### Mean nearest-neighbour distance of Cd2SnTeSe2 (P3m1) as a function of pressure

For Cd2SnTeSe2 (P3m1), the pressure is varied until the mean nearest-neighbour distance lies within 0.0030 Å of 2.8252 Å. The mean nearest-neighbour distance at each setting is calculated with LDA in SIESTA 5.4.2. Runs are available only at 0, 1.5, 3, 4.5 and 6 GPa.

The search starts at 0 GPa, where the value is 2.8617 Å. Because pressure usually brings the atoms closer together, a value that is too high calls for a move toward 3 GPa. That run gives 2.8262 Å. The value falls inside the tolerance, and the search ends here.